Search over share of Zn replaced by Hg for the band gap of ZnSe (zinc blende)

Which share of Zn replaced by Hg brings the band gap of ZnSe (zinc blende) to 0.45 eV, within 0.10 eV? HSE06 calculations in VASP are made at several settings to find out. Before these calculations, all structures had been relaxed with PBEsol. The available settings are limited to 0, 25, 50 and 75 %.

The run at 0 % comes first and gives 2.53 eV. With the extreme setting, the first result was too high. The search therefore continued on the one remaining side with 25 %, which gave 1.72 eV. A straight line through the last two runs reaches the target at about 64 %. The nearest available setting, 75 %, gives 0.48 eV. This lies within the tolerance of the target, so the search ends.